### LuIO (P4/nmm): choice of biaxial strain in the (001) plane for a target minimum optical phonon frequency

This entry looks for the biaxial strain in the (001) plane at which LuIO (P4/nmm) has a minimum optical phonon frequency of 55.7 cm⁻¹, within 0.5 cm⁻¹. The runs use PBE+D3(BJ) in VASP 6.6.1. Runs are available only at -2, -1, 0, +1 and +2 %.

The search starts at +2 %. The result there is 45.1 cm⁻¹. The first run sat at the edge of the available settings. It came out too low. Settings on only one side are left to try. The run with +1 % gives 49.8 cm⁻¹. The last two points, joined by a straight line, meet the target at about -0.3 %. The closest setting on offer is 0 %. There the value is 52.2 cm⁻¹. A straight line through the last two runs reaches the target at about -1.5 %. The nearest available setting is -1 %. It gives 53.8 cm⁻¹. By a straight line through the last two results, the target lies at about -2.2 %. -2 % is the nearest setting that can be used. It gives 55.5 cm⁻¹. That is within the allowed distance from 55.7 cm⁻¹. The search is complete.